We sought which of 11 crystals of space group P-3m1 has a Young's modulus of 73 GPa, within 9 GPa, calculating the Young's modulus one candidate at a time with MACE-MPA-0 in MACE.

The following table collects the volumes per atom of the candidates, which are known from earlier calculations.

| candidate | volume per atom (Å³) |
|---|---|
| HfMoP2 | 15.7 |
| Cd3SeS2 | 21.8 |
| Co2PtSi6 | 14.1 |
| Zr4Al2CO | 16.8 |
| YScMn2O6 | 12.4 |
| CdPb2Te3 | 33.0 |
| Ir2RuSi6 | 15.6 |
| Ca2Zn5Ni5 | 15.4 |
| Ni2SnBi | 18.7 |
| Zr2Hf2CN3 | 12.3 |
| Mg3Te2S | 23.6 |

The choice among the candidates is guided by earlier results for crystals of space group P-3m1, in which a larger volume per atom mostly came with a lower Young's modulus.

The search starts with Ni2SnBi, which yields a Young's modulus of 111 GPa. With the result above the target, we turned to Cd3SeS2, whose volume per atom of 21.8 Å³ is larger, and found 75 GPa. As this value agrees with 73 GPa within the tolerance, this is the crystal sought, and the search ends here.